Using PET-OMat-S in UPET 0.3.1, we seek the biaxial strain in the (010) plane for which the mean nearest-neighbour distance of Ag3Au2PdSn2 (Pm) comes to 2.9136 Å, allowing a tolerance of 0.0010 Å. Because the runs could be performed only at -0.5, 0, +0.5 and +1 %, the search for the wanted value is restricted to these settings.

We begin at +0.5 %, which yields 2.9319 Å.

The value so far was too high. Because stretching a crystal usually moves its atoms apart, the next run used −0.5 %, which gave 2.9142 Å. The value is therefore acceptable, and the search concludes after two runs in total.